The question now is which of 12 crystals that contain aluminium has a formation energy of −0.946 eV/atom, to within 0.030 eV/atom. I calculate the formation energy with r2SCAN in VASP 6.6.1, one candidate at a time.

From earlier calculations I already know the mean nearest-neighbour distance of each candidate:

```json
[
  {"candidate": "Sc2AlGa3N6 (P2/m)", "mean nearest-neighbour distance (Å)": 2.123},
  {"candidate": "AlInBiP (Pmm2)", "mean nearest-neighbour distance (Å)": 2.558},
  {"candidate": "Al3In2As4P (Cm)", "mean nearest-neighbour distance (Å)": 2.455},
  {"candidate": "GaAl3As4 (Amm2)", "mean nearest-neighbour distance (Å)": 2.456},
  {"candidate": "YAlInN3 (Imm2)", "mean nearest-neighbour distance (Å)": 2.177},
  {"candidate": "YAlBN3 (P3m1)", "mean nearest-neighbour distance (Å)": 1.787},
  {"candidate": "TiTaNbAl9 (Fmm2)", "mean nearest-neighbour distance (Å)": 2.698},
  {"candidate": "AlPt2Mo (Pmm2)", "mean nearest-neighbour distance (Å)": 2.691},
  {"candidate": "Al5Pt (P4/mmm)", "mean nearest-neighbour distance (Å)": 2.747},
  {"candidate": "AlIn2Sb2N (I-4m2)", "mean nearest-neighbour distance (Å)": 2.468},
  {"candidate": "AlGaIn3As5 (R3m)", "mean nearest-neighbour distance (Å)": 2.528},
  {"candidate": "AlIr3 (Cu3Au type)", "mean nearest-neighbour distance (Å)": 2.713}
]
```

Earlier results tell me that, for crystals that contain aluminium, the formation energy mostly follows the mean nearest-neighbour distance. This guides which candidate I try next.

Starting with TiTaNbAl9, I get −0.435 eV/atom. The result is too high. The next candidate should have a smaller mean nearest-neighbour distance, so I take YAlInN3, with 2.177 Å, and obtain −0.957 eV/atom. That meets the target −0.946 eV/atom within the tolerance, so the search ends with this crystal.